We determine at what strain along [110] under uniaxial stress the volume per atom of SnSeSN2 (I-4m2) comes to 15.470 Å³ within a tolerance of 0.009 Å³. The calculations are carried out with PBEsol in VASP 6.6.1. The setup permits computations at -1, 0, +1 and +2 %, and no further settings are included in the series.

We begin at 0 %, where the calculation yields 15.413 Å³. As the current result is too low and stretching a crystal usually gives it more volume, the search continues on the side this indicates, with +2 %. That run gives 15.541 Å³.

A linear estimate based on the two latest runs puts the target near +0.9 %. Running at +1 %, the nearest available setting, we obtain 15.471 Å³. This lies within the tolerance around the target of 15.470 Å³, so the search ends here after three runs.

For reference, all runs are summarized below in the order in which they were made.

```
strain (%)  volume per atom (Å³)
0                         15.413
2                         15.541
1                         15.471
```